# Search over biaxial strain in the (100) plane for a chosen mean nearest-neighbour distance of ZrHfO4 (Pc)

At which biaxial strain in the (100) plane does the mean nearest-neighbour distance of ZrHfO4 (Pc) come to 2.0662 Å, within 0.0006 Å? Calculations with PET-OMAD-S in UPET answer this. The data set covers -1.5, -0.75, 0, +0.75 and +1.5 % and no intermediate settings.

A first calculation at 0 % yields 2.0722 Å.

It is known that stretching a crystal usually moves its atoms apart. With the current value too high, the next setting is -1.5 %, and it gives 2.0662 Å. Since this lies within the tolerance of the target, no further runs are needed.